## Picking a crystal by minimum direct gap from crystals that contain sulfur

Question: which of the 13 crystals that contain sulfur has a minimum direct gap of 1.77 eV, within 0.09 eV? I calculate the minimum direct gap with PBE in FLEUR MaX-R8.1, one candidate at a time. Before these calculations I had relaxed all crystal structures with PBEsol. Known mean atomic mass of each candidate:

| candidate | structure | mean atomic mass (u) |
|---|---|---|
| Zn2SeS | P-4m2 | 60 |
| CdPbS2 | R-3m | 96 |
| Al2S3 | R-3c | 30 |
| CdS | wurtzite | 72 |
| KInS2 | R-3m | 55 |
| AlBiS3 | R3c | 66 |
| CdPb3S4 | R-3m | 108 |
| Li4SO | P-43m | 13 |
| YTlS2 | R-3m | 89 |
| InTlS2 | R-3m | 96 |
| Zn3Cd2Se2S3 | R3m | 68 |
| Ge6Te2Se3S | Cm | 80 |
| HgPb3S4 | R-3m | 119 |

Earlier results for crystals that contain sulfur show that those with a higher mean atomic mass mostly have a smaller minimum direct gap. I use this to choose the next candidate.

First candidate: HgPb3S4. Its minimum direct gap comes out as 0.57 eV. Too low, so next a crystal with a lower mean atomic mass: Ge6Te2Se3S, at 80 u. It gives 0.32 eV. Against the rule of thumb, Ge6Te2Se3S takes me further from the target. The mean atomic mass alone does not decide it, and I go on. Since the value is too low, I pick Al2S3, whose mean atomic mass is lower at 30 u. Result: 2.77 eV. The linear estimate from the last two results is a mean atomic mass of roughly 50 u. The closest remaining candidate is KInS2, at 55 u. Result: 2.25 eV. Drawing a straight line through the last two points, I expect the target near a mean atomic mass of 78 u. I take CdS (72 u) and get 1.24 eV. Too low. I switch to a lower mean atomic mass, choosing Zn2SeS at 60 u: 1.69 eV. This is the crystal I was looking for, and the search ends after six runs.